Our task is to find the biaxial strain in the (001) plane that brings the volume per atom of TiO2 (I4_1/amd) to 11.78 Å³, within 0.01 Å³. Each trial is a calculation with PBE, run in VASP. Only a fixed set of settings can be run: -1.2, 0, +1.2 and +2.4 %.

Our first run is at 0 %. It yields 11.70 Å³. Here the result is too low. Since stretching a crystal usually gives it more volume, we can tell where to look rather than guess. The next run uses +2.4 %, and it yields 11.88 Å³. A straight line through the last two runs reaches the target at about +1.1 %. The nearest available setting is +1.2 %, which gives 11.78 Å³. This meets the target of 11.78 Å³ within the tolerance. The search took three runs.

For reference, all of these runs are collected in the table that follows. They appear in the order in which they were carried out.

```
strain (%)  volume per atom (Å³)
0                          11.70
2.4                        11.88
1.2                        11.78
```